The task is to find which of 8 crystals of the Cu3Au type has a longitudinal speed of sound of 1.9 km/s, within 0.1 km/s. The longitudinal speed of sound is calculated for one candidate at a time with PBEsol in VASP 6.6.1.

The table below lists the mean nearest-neighbour distance of the candidates, taken from previous calculations.

```
candidate  mean nearest-neighbour distance (Å)
ZrPd3                                   2.8063
ZrNi3                                   2.6143
ZrPt3                                   2.8261
NaHg3                                   3.2038
Ru3W                                    2.6998
MgGa3                                   2.9299
ScIn3                                   3.1509
CuIr3                                   2.6794
```

The choice is guided by a trend seen in earlier results for crystals of the Cu3Au type: where the mean nearest-neighbour distance is larger, the longitudinal speed of sound is mostly lower.

The search began with CuIr3. Its longitudinal speed of sound came out as 5.0 km/s.

The value lies above the target. The next calculation was for ScIn3, which has a larger mean nearest-neighbour distance (3.1509 Å), and the result was 3.7 km/s.

As the value is too high, the search moved to a larger mean nearest-neighbour distance, choosing NaHg3 (3.2038 Å). The calculation gave 1.9 km/s.

This identifies the crystal in question, and no further candidates were examined.